# Strain along [11-20] under uniaxial stress and the volume per atom of Nb3Al2Mo3C4 (P-3m1)

Calculations with PET-MAD-S 1.6 in UPET 0.3.1 show at which strain along [11-20] under uniaxial stress the volume per atom of Nb3Al2Mo3C4 (P-3m1) comes to 12.92 Å³, within 0.01 Å³. The available settings are -1.5, -1, -0.5 and 0 %. No others can be used.

The first run, at 0 %, gives 12.98 Å³. The current result is too high. Because stretching a crystal usually gives it more volume, the search turned to −1 %, which gave 12.91 Å³. The result lies within the tolerance. No further runs are needed.